For Si5Ge2SnC4 (P3m1), we search for the biaxial strain in the (10-10) plane that gives a density of 4.307 g/cm³ within 0.007 g/cm³, using r2SCAN in the unnamed plane-wave code. For this question, the data set offers runs at 0, +0.5, +1 and +1.5 % and nowhere else.

We start at 0 % and obtain 4.352 g/cm³. The value so far is too high. Since stretching a crystal usually lowers its density, the search moves to +1 %, which gives 4.290 g/cm³. Drawing a straight line through the last two results, we expect the target at about +0.73 %. The run at +0.5 %, the nearest option, yields 4.323 g/cm³. No setting meets the target. The results at +0.5 % and +1 %, two neighbouring settings, bracket 4.307 g/cm³, but neither lies within the tolerance. The closest is +0.5 %, with 4.323 g/cm³, and a straight line between the two results reaches the target at about +0.74 %.